The aim of this part of the work was to locate the biaxial strain in the (001) plane for which the volume per atom of Sb2SeSI2 (Pmn2_1) equals 29.5 Å³ within a tolerance of 0.1 Å³. The calculations were carried out with PBE+D3(BJ) in VASP. Since runs are possible only at -3, -2, -1 and 0 %, the answer is restricted to these values.

An initial calculation at −3 % yields 29.0 Å³.

It is known that stretching a crystal usually gives it more volume. As the current result was too low, this pointed to −1 % as the next setting, and the run there gave 29.5 Å³. This value lies within the tolerance, so the search was complete after two runs.